## Identifying crystals of space group Cmmm with a target band gap

Which of 12 crystals of space group Cmmm has a band gap of 0.950 eV, within 0.100 eV? To answer this, the band gap is calculated candidate by candidate at the revPBE level using GPAW.

Earlier calculations provide the volume per atom for every candidate, as summarised in the following table.

\begin{tabular}{lr}
\hline
candidate & volume per atom (Å³) \\
\hline
TiSiO4 & 9.57 \\
ZrSiO4 & 10.69 \\
Al3InN4 & 9.80 \\
TiSi & 14.87 \\
TiSnO4 & 11.79 \\
GeSn3O8 & 11.98 \\
GeSnO4 & 11.28 \\
Sc2AlInN4 & 11.29 \\
VW & 15.03 \\
Hf3SiO8 & 11.79 \\
SiSn3O8 & 11.48 \\
NbSi & 16.04 \\
\hline
\end{tabular}

For crystals of space group Cmmm, earlier data suggest that the band gap is mostly smaller where the volume per atom is larger, which is used to direct the search.

We begin with Al3InN4, for which the band gap is 2.875 eV. As this exceeds the target, a crystal with a larger volume per atom is chosen next: TiSi, with 14.87 Å³, which gives 0.000 eV. The result is below the target, so GeSn3O8, with a smaller volume per atom of 11.98 Å³, is calculated next and gives 0.605 eV. From a linear estimate through the last two points, the target should lie at a volume per atom of approximately 10.33 Å³. We therefore calculate ZrSiO4 (10.69 Å³), the nearest remaining candidate, obtaining 1.516 eV. The last two results, joined by a straight line, point to a volume per atom of about 11.49 Å³. Among the candidates left, SiSn3O8 is nearest, with 11.48 Å³, and gives 1.006 eV. This crystal thus satisfies the target, and the search ends after five runs in total.